Using UPET 0.3.1 at the PET-OMAD-S level, we search for the biaxial strain in the (001) plane at which PdBi (Cmc2_1) attains a volume per atom of 20.780 Å³, to within 0.010 Å³. The settings considered here are limited to -0.5, 0, +0.5 and +1 %.

A first run is performed at 0 % and gives 20.855 Å³. The result to date is too high. It is established that stretching a crystal usually gives it more volume, so the search continues with -0.5 %, for which a value of 20.775 Å³ is obtained.

As this matches 20.780 Å³ within the tolerance, the procedure is complete after two runs. Interpolation indicates that exactly 20.780 Å³ corresponds to roughly -0.469 %.